Finding a target volume per atom among crystals of three elements

The goal is a volume per atom of 12.458 Å³, within 0.800 Å³. The candidates are 11 crystals of three elements. We calculate them one after the other with PBE, using CP2K 2026.2.

The mean atomic mass of each candidate is already known. It is listed below.

```
candidate  structure  mean atomic mass (u)
HgPbSe2         R-3m                141.43
LiYTe2           R3m                 87.76
LiBS2          I-42d                 20.47
TaNb3P4         C2/m                 72.95
Sc3SnB         Pm-3m                 52.88
In2CS            R3m                 68.43
LaIn5Ir       P4/mmm                129.32
MnSnO3           R3c                 44.33
In4As3P         Amm2                 89.38
Cd8Te5Se3         Pm                110.89
Si5Ge3C4        P3m1                 33.86
```

This rule holds for crystals of three elements in earlier results: if the mean atomic mass is higher, the volume per atom is mostly larger too. It guides the search. We start with LaIn5Ir. Its volume per atom comes out as 24.978 Å³. The result is too high. Next comes a crystal with a lower mean atomic mass. We take TaNb3P4 (72.95 u) and get 16.402 Å³. A straight line through the last two results reaches the target at a mean atomic mass of about 47.03 u. The nearest remaining candidate is MnSnO3, with 44.33 u. We get 12.349 Å³. MnSnO3 gives 12.349 Å³. This meets the target of 12.458 Å³. It took three runs.